At which biaxial strain in the (100) plane does the strain normal to the plane of Ti3VO8 (C2/m) reach -1.77 %, within 0.20 %? PBEsol calculations in Quantum ESPRESSO answer this. No setting other than -1.5, -0.75, +0.75 and +1.5 % can be run.

Starting at +0.75 %, the value is -0.97 %.
The current value is too high, and a crystal that is stretched in a plane usually gets thinner across it. This points to +1.5 % as the next setting. It gives -1.90 %.
The result lies close enough to -1.77 %, within the tolerance, and the search is complete.
An interpolation between runs puts the setting for exactly -1.77 % near +1.395 %.